We search 9 crystals with the antifluorite structure for a minimum optical phonon frequency of 388.13 cm⁻¹, within 7.00 cm⁻¹, calculating one candidate at a time with HISS in the unnamed code.

Earlier calculations give the mean nearest-neighbour distance for every candidate, as shown in the following table.

```
candidate  mean nearest-neighbour distance (Å)
Cd2Si                                   2.7755
Mg2Si                                   2.7413
In2Ag                                   2.8724
Zn2Si                                   2.5443
Be2Si                                   2.2820
In2Au                                   2.8362
In2Rh                                   2.7246
In2Pd                                   2.7621
Al2Co                                   2.4096
```

Since earlier results for crystals with the antifluorite structure mostly pair a larger mean nearest-neighbour distance with a lower minimum optical phonon frequency, the candidates are chosen accordingly.

The first candidate is In2Rh, with a minimum optical phonon frequency of 146.22 cm⁻¹.

The value is too low, so we turn to Be2Si, whose mean nearest-neighbour distance is smaller at 2.2820 Å. Its result is 383.32 cm⁻¹.

This result lies within the tolerance, so this crystal is the one looked for.